### Selecting a candidate by volume per atom from crystals that contain lithium

Target: a volume per atom of 10.68 Å³, within 0.20 Å³, among 12 crystals that contain lithium. Each candidate is calculated in turn with PBE+U in VASP. Listed below is the mean atomic mass of each candidate, known in advance.

| candidate | structure | mean atomic mass (u) |
|---|---|---|
| LiCr3Co2O8 | R3m | 29 |
| LiMnAg2O3 | P4_2/mnm | 47 |
| Li2VCo3O8 | R-3m | 26 |
| LiCrW2O8 | C2/c | 46 |
| Ca2LiCo3O6 | Fmmm | 30 |
| Li5Mn5Co2O12 | C2 | 26 |
| LiScMn2O4 | P4/nmm | 28 |
| LiVBiO4 | Imma | 47 |
| Li2Cr3TeO8 | P6_3mc | 30 |
| Li2NiOF2 | P4/nmm | 21 |
| Li2CrO2F | C2/m | 19 |
| Li4Ti3Mn5O16 | Cm | 25 |

For crystals that contain lithium, earlier results link a higher mean atomic mass to a larger volume per atom in most cases. The choice of candidates follows that trend.

Run 1: Ca2LiCo3O6, with 11.56 Å³. That is too high, so a crystal with a lower mean atomic mass is next: Li4Ti3Mn5O16, with a mean atomic mass of 25 u. It gives 10.54 Å³. This is the crystal the search was looking for, so it ends here.